Goal: find the pressure at which the density of InTl2I3 (Cmmm) is 8.45 g/cm³, give or take 0.05 g/cm³. The calculations are done with LDA in GPAW. The available settings are 0, 1.5, 3 and 4.5 GPa, and no others can be run.

The first result, at 3 GPa, is 8.21 g/cm³. Running 4.5 GPa next gives 8.48 g/cm³. The choice of side comes from the fact that pressure raises the density, and the value before it was too low.

With that, the result is inside the tolerance and no further runs are needed. An interpolation between the runs puts exactly 8.45 g/cm³ at roughly 4.33 GPa.